At which pressure does the lattice parameter a of CO2 (Pnma) come to 8.8498 Å, to within 0.0200 Å? Calculations with HSE06+D3 in VASP are used to find out. Only the settings 0, 0.5, 1, 1.5 and 2 GPa can be run.

Run 1 at 0 GPa gives 9.1860 Å. Pressure usually shortens the lattice parameters, and the value so far is too high. The next run accordingly uses 0.5 GPa and yields 8.9907 Å. A straight line through the last two points meets the target at about 0.86 GPa, so the next run is at 1 GPa, the nearest available setting. It gives 8.8619 Å. This meets the target of 8.8498 Å within the tolerance, and the search stops here.

The following table lists all runs in chronological order.

```
pressure (GPa)   a (Å)
0               9.1860
0.5             8.9907
1               8.8619
```